The question for this part of the work was at what biaxial strain in the (001) plane the density of Si11Ge5 (Pm) comes to 3.296 g/cm³, within 0.005 g/cm³. We answered it with PBEsol calculations in GPAW. Only the settings -1, -0.5, 0, +0.5 and +1 % were available for runs, and no values between them have been computed.

The search opened with a run at +0.5 %, which gave 3.305 g/cm³. Since stretching a crystal usually lowers its density, and the value found so far was too high, the search shifted to +1 %, where the result was 3.279 g/cm³. The search ended without a setting that meets the tolerance. The target of 3.296 g/cm³ lies between the results for the neighbouring settings +0.5 % and +1 %, but neither comes close enough, and the nearer of the two is +0.5 % with 3.305 g/cm³. A straight line between the two results reaches the target at about +0.67 %.